# Finding the biaxial strain in the (001) plane at which ZrHfGe2O8 (Pmmm) reaches a wanted volume per atom

Using UPET with PET-OMAD-S+D3(BJ), we search for the biaxial strain in the (001) plane at which the volume per atom of ZrHfGe2O8 (Pmmm) equals 10.810 Å³, allowing 0.030 Å³. Runs can be performed at -1, 0, +1 and +2 %, but not at any intermediate setting.

We start at +1 %, which gives 11.168 Å³. So far the value is too high. We know that stretching a crystal usually gives it more volume, so the search continues with -1 % and obtains 10.808 Å³. This lies within the tolerance, which completes the search. To hit 10.810 Å³ exactly, interpolation suggests a setting of about -0.99 %.